## Screening of crystals that contain indium by bulk modulus

Which of 13 crystals that contain indium has a bulk modulus of 151 GPa, within 6 GPa? The bulk modulus is calculated for one candidate at a time, with SevenNet-l3i5+D3(BJ) in SevenNet 0.13.0. Known formation energies from earlier calculations, listed by candidate:

| candidate | structure | formation energy (eV/atom) |
|---|---|---|
| GaInSe2 | P-6m2 | −0.50 |
| AlInO3 | Imma | −2.30 |
| Al2GaInO6 | R3 | −2.40 |
| Al3InSbAs3 | Cm | −0.27 |
| ScInN2 | C2/m | −0.96 |
| GaIn2Se2S | Cm | −0.54 |
| ScInTe3 | Cm | −0.72 |
| AlIn3O6 | R3 | −1.97 |
| ScInN2 | Imma | −0.96 |
| RbInH8N4 | P4/n | −0.34 |
| ScGaInN3 | Pc | −0.74 |
| Sc2GaInO6 | R3 | −2.66 |
| Ga2InN3 | P6_3mc | −0.35 |

Among crystals that contain indium, a higher formation energy mostly goes with a lower bulk modulus. This is known from earlier results. The search uses it to pick candidates.

Candidate 1 is AlIn3O6. The calculated bulk modulus is 171 GPa.

Too high. So the next pick has a higher formation energy. ScInN2 (C2/m), with −0.96 eV/atom, gives 192 GPa.

The result for ScInN2 (C2/m) moved away from the target, against the rule of thumb. The formation energy is not all that counts. The search goes on. Since the result exceeds the target, we turn to a higher formation energy and take GaInSe2, with −0.50 eV/atom, which gives 31 GPa.

The two latest results on a straight line point to a formation energy near −0.84 eV/atom. Of the remaining crystals, ScGaInN3 is closest, with −0.74 eV/atom. It gives 149 GPa.

This is the crystal the search was for. The search ends.